SiC3 (P-4m2): choosing the biaxial strain in the (001) plane to reach a target in-plane stress

For SiC3 (P-4m2), we search for the biaxial strain in the (001) plane that brings the in-plane stress to -13.75 GPa within 1.00 GPa. Each run is a PBEsol calculation in VASP 6.6.1. Only the settings -2, -1, +1 and +2 % can be computed, and the search is restricted to these values.

We start at +1 % and obtain 5.96 GPa.

The result so far is too high, and more stretching needs more tensile stress. On that basis the search continues with -2 %, which returns -13.44 GPa. The result lies within the tolerance, which completes the search after two runs.